Out of 8 crystals that contain tantalum, which one has a formation energy of -0.803 eV/atom, within 0.020 eV/atom? We calculate formation energy one candidate at a time with PET-OMat-S in UPET. Earlier calculations give us the mean nearest-neighbour distance for each candidate, listed here:

```
candidate	structure	mean nearest-neighbour distance (Å)
ScTaRu2	Heusler	2.7558
Ta2NbAl9	C2/m	2.7276
Ta3Co3SiGe2	P-6	2.4421
Hf2TiTaN4	Cmmm	2.2124
TaNbAl6	C2/m	2.7283
Ta3Nb5P8	P3m1	2.5482
Ta7NbC2N2	Pm	2.1811
TaNbWSi6	P2	2.5669
```

So to pick the next candidate, we lean on what earlier results show for crystals that contain tantalum: those with a larger mean nearest-neighbour distance mostly have a higher formation energy.

The first candidate is Ta3Nb5P8, which gives -0.965 eV/atom.

Since the result is below the target, we pick Ta2NbAl9 with its larger mean nearest-neighbour distance of 2.7276 Å. That gives -0.354 eV/atom.

Fitting a straight line through the last two results, we'd want a mean nearest-neighbour distance of roughly 2.5958 Å. TaNbWSi6 comes closest among the rest at 2.5669 Å. It gives -0.428 eV/atom.

Think of it as a window on mean nearest-neighbour distance, from 2.5482 Å up to 2.5669 Å. The results so far, together with the rule behind the search, say the crystal for -0.803 eV/atom belongs in there. No candidate we still have untried is inside the window. Ta3Nb5P8 is the closest, with -0.965 eV/atom.